At which biaxial strain in the (0001) plane would the in-plane stress of ZrHf2Se5S (P3m1) come to 1.1 GPa, within 0.2 GPa? This was determined by LDA calculations in VASP 6.6.1. Runs were possible only at the following settings: -1.6, -0.8, +0.8 and +1.6 %.

At -1.6 %, the first run gave -2.2 GPa.

The current value was too low, and more stretching needs more tensile stress. Accordingly, -0.8 % was chosen as the next setting. Its run gave -1.0 GPa.

From the last two runs, a linear estimate placed the target near +0.60 %. The nearest available setting, +0.8 %, gave 1.1 GPa.

The tolerance was met at this point, and the search ended.